Among 11 crystals that contain gallium, one with an elastic constant C11 of 376.79 GPa, within 5.00 GPa, was sought by calculating candidates in sequence with UPET 0.3.1 and PET-OMat-S.

Earlier calculations give the formation energy for every candidate, as shown below.

| candidate | structure | formation energy (eV/atom) |
|---|---|---|
| GaInSb2 | P-4m2 | -0.112 |
| GaCd4Ni5 | P4/m | -0.050 |
| Zr2HfGa | Heusler | -0.093 |
| Ga2BP3 | I-4m2 | -0.226 |
| Sc2GaN3 | P-3m1 | -1.303 |
| Mg4GaNi5 | P4/m | -0.225 |
| Mn2Al2GaPb | P4mm | 0.022 |
| Al2GaTlSb4 | P-4m2 | -0.060 |
| Sc3Al3Ga2Pt | P-62m | -0.829 |
| AlGa2AsP2 | P3m1 | -0.437 |
| Ga4InSb3P2 | R3m | -0.178 |

In earlier results for crystals that contain gallium, those with a higher formation energy mostly had a lower elastic constant C11. I relied on this when choosing the next candidate. A first calculation for Mg4GaNi5 gave 148.93 GPa. This is too low, so I turned to a crystal with a lower formation energy: Sc3Al3Ga2Pt, whose formation energy is -0.829 eV/atom. It gave 175.93 GPa. With the result too low, a lower formation energy was called for, and Sc2GaN3 (-1.303 eV/atom) came next, giving 380.10 GPa. With this result inside the tolerance, this crystal is the one sought, found after three runs.